## Finding the biaxial strain in the (010) plane that gives Co5Cu (P2/m) the wanted strain normal to the plane

Which biaxial strain in the (010) plane gives Co5Cu (P2/m) a strain normal to the plane of 1.2 %, within 0.2 %? Calculations with PBEsol in VASP 6.6.1 settle this. Only -3, -1.5, +1.5 and +3 % are available as settings for the runs.

The first run, at +1.5 %, gives -1.0 %. The current value is too low. Physics tells us that a crystal that is stretched in a plane usually gets thinner across it. On that basis we pick -3 % next and get 2.5 %. Fitting a straight line to the last two runs puts the target near -1.3 %. We take -1.5 %, the closest setting, which yields 1.1 %. This meets the target of 1.2 % within the tolerance, which ends the search after three runs.